## A crystal with a target ionisation energy from a set of films that contain oxygen

Target: an ionisation energy of 7.751 eV, within 0.200 eV, among 10 films that contain oxygen. Each candidate is calculated in turn with AM05 in SIESTA. The mean nearest-neighbour distance of each candidate is known from earlier calculations:

| candidate | crystal structure | film | mean nearest-neighbour distance (Å) |
|---|---|---|---|
| Ta2ZnO6(001) | P4_2/mnm | 4.6 Å | 1.8467 |
| LaLuO3(11-20) | P3m1 | 5.6 Å | 2.1661 |
| RbReO4(001) | I4_1/a | 16.2 Å | 1.9479 |
| BaO(110) | rock salt | 11.7 Å | 2.5227 |
| YNbO4(001) | P2/c | 5.3 Å | 1.9252 |
| RbLaO2(11-20) | R-3m | 7.5 Å | 2.3957 |
| In2O3(0001) | P3_121 | 4.9 Å | 2.0544 |
| Ta2O5(010) | Cmmm | 6.6 Å | 1.9232 |
| ZnO(10-10) | – | 8 Å, O at the surface | 1.9127 |
| LiTaO3(11-20) | R-3 | 5.3 Å | 1.9032 |

Among films that contain oxygen, a larger mean nearest-neighbour distance has mostly gone with a lower ionisation energy in earlier results. The search uses this as a guide.

1. The search begins with Ta2O5(010), at 5.304 eV.
2. To raise the result, Ta2ZnO6(001) is chosen for its smaller mean nearest-neighbour distance of 1.8467 Å. It gives 7.873 eV.

This crystal satisfies the target within tolerance and is the one sought.